This search goes through 14 crystals that contain barium until one reaches a mean nearest-neighbour distance of 3.33 Å within 0.06 Å. Calculations use r2SCAN in VASP 6.6.1, one candidate at a time. For all candidates, the mean atomic mass is known in advance:

| candidate | structure | mean atomic mass (u) |
|---|---|---|
| BaTiPb2O6 | P4mm | 69.56 |
| Ba2ScNbO6 | Pmm2 | 50.85 |
| BaPb3 | Cu3Au type | 189.73 |
| Ba2RuBiO6 | Fm-3m | 68.07 |
| BaPd2P2 | I4/mmm | 82.42 |
| BaCd3O4 | Cmmm | 67.32 |
| BaBrF | P4/nmm | 78.74 |
| Ba2ZnCuO4 | P4/mmm | 58.45 |
| Ba2ZnOsO6 | Fm-3m | 62.63 |
| BaBiO3 | P2_1/c | 78.86 |
| BaBr2 | Pnma | 99.05 |
| BaGaBO4 | Pnma | 40.27 |
| Ba4Te3S | Pm-3m | 120.52 |
| Ba2SnO4 | I4/mmm | 65.34 |

The choice of candidate follows a trend seen in earlier results for crystals that contain barium: a higher mean atomic mass mostly comes with a larger mean nearest-neighbour distance.

The search begins with Ba2ZnCuO4, whose mean nearest-neighbour distance is 2.06 Å.

Below the target, so the search turns to a higher mean atomic mass. Ba4Te3S, at 120.52 u, yields 3.46 Å.

The last two results, on a straight line, reach the target at a mean atomic mass of about 114.76 u. We take BaBr2 (99.05 u), the nearest remaining, and get 3.29 Å.

This crystal matches the target of 3.33 Å, and the search ends after three runs.